# Searching among crystals that contain lutetium for a given mean nearest-neighbour distance

Task: among 13 crystals that contain lutetium, find one with a mean nearest-neighbour distance of 3.04 Å ± 0.04 Å. Each candidate is calculated separately with PBE in the unnamed code. The table gives the known mean atomic mass of every candidate.

| candidate | mean atomic mass (u) |
|---|---|
| LuScO3 (I4/mcm) | 53.58 |
| RbKLu2S4 (C2/m) | 75.34 |
| LuYTi2O6 (P4/mmm) | 45.56 |
| LuTlTeSe (R3m) | 146.48 |
| LuTaO4 (P-4m2) | 69.99 |
| Lu4Ti3O12 (R-3) | 54.50 |
| LuSc7Te (P-6) | 68.58 |
| Lu2Sc6CN (Fm-3m) | 64.57 |
| RbLuSO (R3m) | 77.12 |
| LaLuO3 (I4/mcm) | 72.38 |
| LuScTaNbO8 (P2) | 51.81 |
| LuAl3O6 (R3) | 35.19 |
| LuSc2AlO6 (R3) | 38.79 |

Earlier results for crystals that contain lutetium show that those with a higher mean atomic mass mostly have a larger mean nearest-neighbour distance. This guides the choice of candidates.

LuScTaNbO8 comes first and gives 1.97 Å. Since that is too low, LuTlTeSe, with a higher mean atomic mass of 146.48 u, is next. Result: 3.04 Å. The crystal fits the target 3.04 Å. The search is finished.